For SiC (P3m1), we look for the biaxial strain in the (11-20) plane at which the minimum direct gap equals 2.900 eV to within 0.007 eV. Each run uses PBEsol in VASP. Only the settings 0, +0.75, +1.5 and +2.25 % can be computed, and the search is restricted to them.

The first run, at 0 %, gives 2.980 eV. Run one was made at the edge of the available settings. Its value was too high, which leaves settings on one side only. Setting +1.5 % comes next and gives 2.896 eV. That meets the target of 2.900 eV within the tolerance. The search ends after two runs.